## Finding the pressure that gives Li2GaAu (F-43m) the wanted mean nearest-neighbour distance

Here the target is a mean nearest-neighbour distance of 2.618 Å for Li2GaAu (F-43m), within 0.006 Å, and the quantity we vary is the pressure. Calculations are done with PBEsol in GPAW 26.7.0. Keep in mind that calculations are available only at 0, 5, 10 and 15 GPa, so the answer has to be one of these settings.

We start at 10 GPa and obtain 2.578 Å. So far the result is too low. Recall that pressure usually brings the atoms closer together. Following that, we try 0 GPa next and obtain 2.672 Å. Fitting a straight line to the last two results suggests 5.7 GPa. Rounding to the nearest available setting, we run 5 GPa and get 2.619 Å. That is within the tolerance, which ends the search after three runs.